Using PET-OMAD-S in UPET 0.3.1, we look for the share of Zr replaced by Ta at which ZrC (rock salt) reaches a longitudinal speed of sound of 7.924 km/s, allowing 0.100 km/s either way. Only a fixed set of settings is available for runs, namely 0, 25, 50, 75 and 100 %.

At 25 %, the first calculation gives 7.230 km/s.

That is too low, and from one run we cannot tell which way to go, so the second run is at 0 %. It gives 7.873 km/s. With that, the result is inside the tolerance and no further runs are needed.